Calculations with PBE in the unnamed plane-wave code were run to find the shear strain between [0001] and [11-20] that brings the mean nearest-neighbour distance of NbMo2CN2 (P3m1) to 2.172 Å, within 0.002 Å. Runs are restricted to 0, +1.5, +3 and +4.5 %, and no intermediate settings can be computed.

The search begins at +3 %, which gives 2.160 Å.

The result falls short of the target. To find which way to move, a second run is made at +1.5 %, with 2.173 Å.

The target of 2.172 Å is met within the tolerance, and no further runs are needed.